For Cs2PtF6 (Fm-3m), the share of F replaced by Cl giving a density of 4.937 g/cm³ (within 0.060 g/cm³) is determined by a series of r2SCAN+SOC runs in the unnamed plane-wave code. No settings other than 0, 16.7, 50, 83.3 and 100 % were considered in the runs.

A first run at 100 % gives 4.047 g/cm³.
Since the value at the extreme setting was already too low, the search is limited to the settings on one side. 50 % is tried next and gives 4.387 g/cm³.
The change was in the right direction but too small. A run further on, at 0 %, gives 5.173 g/cm³.
From the last two runs, a straight line suggests about 15 %. The closest setting available is 16.7 %, which yields 4.939 g/cm³.
This is within the tolerance, and the search is ended.